The search concerns Li3AlGa2O6 (C2/m) and asks which share of O replaced by S brings its density to 3.301 g/cm³, within 0.020 g/cm³. The answer is obtained from PBEsol calculations in VASP. Calculations are available only at 0, 16.7, 50, 83.3 and 100 %.

The search begins at 50 %, where the result is 3.548 g/cm³. The value is higher than the target. To establish which way to proceed, a second calculation is performed at 16.7 %, which yields 4.227 g/cm³. Since the previous step took the result further from the target, a setting on the other side is tried next. At 100 %, the result is 3.294 g/cm³. This lies within the tolerance, and no further runs are required.